Target: a bulk modulus of 36.8 GPa, within 2.0 GPa. Candidates: 15 crystals that contain lead. Method: r2SCAN in GPAW, one candidate per run.

The mean nearest-neighbour distance of the candidates, from earlier calculations, is listed below.

| candidate | mean nearest-neighbour distance (Å) |
|---|---|
| CsPbI3 (cubic perovskite) | 3.437 |
| CaPb3 (Cu3Au type) | 3.473 |
| Pb2SeS (R-3m) | 3.015 |
| NaPb3 (Cu3Au type) | 3.455 |
| BaPb2 (CdI2 type) | 3.248 |
| PbCl2 (fluorite) | 3.028 |
| MgSnPbS3 (P3m1) | 2.793 |
| Li2CuPb (F-43m) | 2.772 |
| Pb4Se3S (Pm-3m) | 3.064 |
| Ga2CdPbAs4 (I-42m) | 2.533 |
| LiPb (P4/mmm) | 3.070 |
| Pb3TeSeS (P3m1) | 3.069 |
| Li2AgPb (F-43m) | 2.899 |
| Rh3Pb2Te2 (R-3m) | 2.698 |
| KPbBr3 (cubic perovskite) | 3.202 |

For crystals that contain lead, mean nearest-neighbour distance and bulk modulus mostly move in opposite directions in earlier results. A larger mean nearest-neighbour distance therefore suggests a lower bulk modulus.

The search begins with Rh3Pb2Te2, which gives 79.3 GPa. Since the value is too high, we try CsPbI3. Its mean nearest-neighbour distance of 3.437 Å is larger. The result is 16.8 GPa. The last two results suggest, by a linear estimate, a mean nearest-neighbour distance of about 3.201 Å. KPbBr3 is closest among those left, at 3.202 Å. It yields 21.0 GPa. Since the value is too low, we try Pb2SeS. Its mean nearest-neighbour distance of 3.015 Å is smaller. The result is 54.9 GPa. Linear estimate: a mean nearest-neighbour distance of about 3.115 Å. Nearest remaining candidate: LiPb, at 3.070 Å. Result: 35.6 GPa. The result is close enough to 36.8 GPa, so this is the crystal looked for.